Calculations with HSE06@PBE (GPAW) are used to find the shear strain between [1-100] and [0001] that brings the band gap of Ga3As2P (P3m1) to 1.52 eV, within 0.01 eV. All structures had been relaxed with PBEsol prior to these calculations. Calculations are available only at the following settings: 0, +1.12, +2.25 and +3.38 %.

The first setting, +1.12 %, yields 1.60 eV. The result is above the target. A single run does not indicate the direction, so +2.25 % is tested next, giving 1.56 eV. A linear fit to the two most recent results places the target near +3.4 %. At +3.38 %, the nearest setting available, the result is 1.52 eV. The target of 1.52 eV is thus reached within tolerance after three runs.